Target: a density of 6.23 g/cm³, within 0.10 g/cm³. Candidates: 12 crystals of space group R-3m. Method: vdW-DF-C09 in SIESTA, one candidate per run. The mean atomic mass is known for every candidate. It is listed below.

| candidate | mean atomic mass (u) |
|---|---|
| LiSbBr4 | 74.7 |
| ZrS2 | 51.8 |
| LiBiBr4 | 89.3 |
| MoS2 | 53.4 |
| MgZn3Ge2O8 | 35.3 |
| Sb | 121.8 |
| LiLa2Ag3 | 101.4 |
| LiAsBr4 | 66.9 |
| In2Pd3 | 109.8 |
| CsBiSe2 | 125.0 |
| Sb2Te3 | 125.3 |
| KYSe2 | 71.5 |

In earlier results for crystals of space group R-3m, a higher density mostly comes with a higher mean atomic mass. Candidates are chosen with this in mind.

For Sb2Te3, the first candidate, the density is 6.38 g/cm³. Since the value is too high, we try CsBiSe2. Its mean atomic mass of 125.0 u is lower. The result is 6.28 g/cm³. CsBiSe2 yields 6.28 g/cm³, which meets the target. The search ends here.